The aim is to find, among 11 crystals of three elements, one with a minimum direct gap of 6.11 eV, within 0.20 eV. Candidates are calculated one after another with PBE0 in VASP. The structures were relaxed with a different method, PBE, before these calculations.

The mean atomic mass of every candidate is known beforehand:

| candidate | structure | mean atomic mass (u) |
|---|---|---|
| TaFeSb | half-Heusler | 119.5 |
| In3AsP2 | I-4m2 | 80.2 |
| MgSnO3 | R-3 | 38.2 |
| ZrTi2O6 | C222 | 31.4 |
| RbAsF6 | R-3 | 34.3 |
| K5Sr2P3 | Fmmm | 46.4 |
| GaSbTe3 | Cc | 114.9 |
| LuNbO4 | P-4m2 | 55.3 |
| ZrHfO4 | P-42_1m | 55.6 |
| Mg4TeSe3 | P-43m | 57.7 |
| Zr3HfO8 | I-42m | 48.3 |

For crystals of three elements, earlier results show that the minimum direct gap is mostly smaller where the mean atomic mass is higher. This helps in choosing which candidate to try. First comes GaSbTe3, with a minimum direct gap of 1.76 eV. The value lies below the target, so the next candidate needs a lower mean atomic mass. LuNbO4, with 55.3 u, gives 4.08 eV. Since the value is too low, ZrTi2O6 is chosen next for its lower mean atomic mass, 31.4 u. It gives 6.14 eV. This crystal meets the target, which ends the search after three runs.